### Screening films with (110) faces for a given work function

Which of 10 films with (110) faces has a work function of 4.5 eV, within 0.1 eV? To answer this, candidates are calculated one after another using revPBE in SIESTA.

The candidates and their mean nearest-neighbour distance, as obtained in earlier calculations, are tabulated below.

```
candidate         crystal structure                    film  mean nearest-neighbour distance (Å)
La3InCu6Pd2(110)                  –  7 Å, Pd at the surface                                2.780
W(110)                          bcc                   6.8 Å                                2.716
AlNi(110)                 CsCl type                   8.2 Å                                2.473
La3Sc2InCu6(110)                  –  7 Å, Sc at the surface                                2.872
TiN(110)                  rock salt                   5.9 Å                                2.026
LaInCu2(110)                      –  7 Å, In at the surface                                2.842
BP(110)                 zinc blende                   4.8 Å                                1.953
LaMgAlAu(110)                 F-43m                  12.7 Å                                3.010
PdSn4(110)                     Ccce                   8.6 Å                                2.779
TiZn2Ni2Au(110)                P4mm                   8.4 Å                                2.518
```

The choice is guided by earlier results for films with (110) faces, in which a larger mean nearest-neighbour distance usually accompanies a smaller work function.

Starting with LaMgAlAu(110) gives a work function of 3.0 eV.

Since the result is below the target, AlNi(110) is chosen next for its smaller mean nearest-neighbour distance of 2.473 Å. Its result is 4.5 eV.

This meets the target of 4.5 eV to within tolerance, and the search among the crystals ends.